A prescribed Fermi velocity for HfTiGe2 (Amm2) and the shear strain between [001] and [100] required to reach it

The following question is considered: at which shear strain between [001] and [100] is a Fermi velocity of 4.33 ×10⁵ m/s obtained for HfTiGe2 (Amm2), within 0.02 ×10⁵ m/s? It is answered by calculations with rev-vdW-DF2 in CP2K 2026.2. The settings open to calculation are restricted to 0, +1.5, +3 and +4.5 %.

A first calculation is made at +3 %, giving 4.13 ×10⁵ m/s. This falls short of the target, but one run alone does not reveal how the value responds to the setting. A second run at 0 % gives 4.32 ×10⁵ m/s. This value lies within the tolerance of the target, so the search is concluded after two runs.